Among 11 films that contain silicon, which one reaches an ionisation energy of 7.12 eV within 0.10 eV? The ionisation energy is calculated for a single candidate at a time, using LDA in CP2K 2026.2. The geometries were not relaxed in this step, but earlier with PBEsol.

From earlier calculations, the band gap of each candidate is already known, and the table below lists these values.

```
candidate,crystal structure,film,band gap (eV)
TiSiN2O(010),Cc,5.8 Å,1.936
NaScSi2O6(001),C2/c,5.1 Å,2.582
SiGe6C(11-20),P3m1,3.8 Å,0.471
Si2GeC(100),Pmn2_1,8.5 Å,0.326
SiGe4(100),C2/m,"17.2 Å, H-capped",0.680
SiGe2C(11-20),P3m1,7.0 Å,0.235
SiGeN2O(100),P2_1,9.6 Å,2.898
Si2N2O(010),Cmc2_1,11.0 Å,3.411
SiGe3Sn2(11-20),P3m1,"6.3 Å, H-capped",1.215
Si2Ge3Sn(11-20),P3m1,"4.1 Å, H-capped",2.045
SiGe2Sn(11-20),P3m1,"8.2 Å, H-capped",1.346
```

Within films that contain silicon, earlier results show the band gaps and ionisation energies mostly rising together, with a larger band gap usually meaning a higher ionisation energy. This is what guides our choice.

1. For the first candidate, SiGe2Sn(11-20), the calculation gives 4.54 eV.
2. Since this falls short, the next candidate should have a larger band gap. We take SiGeN2O(100), with 2.898 eV, and get 7.17 eV.

With this result inside the tolerance, the search has found its crystal after two runs.